**Tuning the density of ZnHgTeS (P3m1) through the biaxial strain in the (0001) plane**

The aim of this part of the work was to locate the biaxial strain in the (0001) plane for which the density of ZnHgTeS (P3m1) equals 6.578 g/cm³ within a tolerance of 0.008 g/cm³. The calculations were carried out with Stillinger-Weber in LAMMPS. Since runs are possible only at -0.75, 0, +0.75 and +1.5 %, the answer is restricted to these values.

The search started from 0 %, which gives a value of 6.629 g/cm³. It is known that stretching a crystal usually lowers its density. As the current result was too high, this pointed to +1.5 % as the next setting, and the run there gave 6.522 g/cm³.

Drawing a straight line through the last two points suggests that the target is reached at roughly +0.71 %. At the nearest available setting, +0.75 %, the calculation yields 6.575 g/cm³. This is close enough to the target of 6.578 g/cm³ to fall within the tolerance, which ended the search.